The goal is a maximum atomic spin moment of 0.432 μB, to within 0.100 μB, among 14 crystals of space group P4/mmm that contain oxygen. Candidates are calculated one after another with SCAN in VASP. Relaxation of the structures had been done earlier, with r2SCAN. The candidates and their densities of states near the Fermi level, as obtained in earlier calculations:

| candidate | DOS within 0.2 eV of the Fermi level (states/eV per atom) |
|---|---|
| Ba2NbFeO6 | 0.2 |
| Sr2TiVO6 | 0.2 |
| TiVPb2O6 | 0.2 |
| Ca2TiVO6 | 0.2 |
| NaLaRu2O6 | 0.2 |
| LaTiAl2O6 | 0.1 |
| NbFePb2O6 | 0.1 |
| Sr2TaFeO6 | 0.1 |
| CaNiO2 | 0.5 |
| CaMnO2 | 0.2 |
| Ba2TiVO6 | 0.2 |
| LaAl2FeO6 | 0.1 |
| Sr2TaRuO6 | 0.2 |
| KLaRu2O6 | 0.2 |

Earlier results for crystals of space group P4/mmm that contain oxygen show that those with a higher density of states near the Fermi level mostly have a smaller maximum atomic spin moment. This guides the choice of candidates. The calculation for Ca2TiVO6, the first candidate, yields 0.952 μB. Too high, so next comes a crystal with a higher density of states near the Fermi level: CaNiO2, at 0.5 states/eV per atom. It gives 0.494 μB. This is the crystal that was looked for. Total: two runs.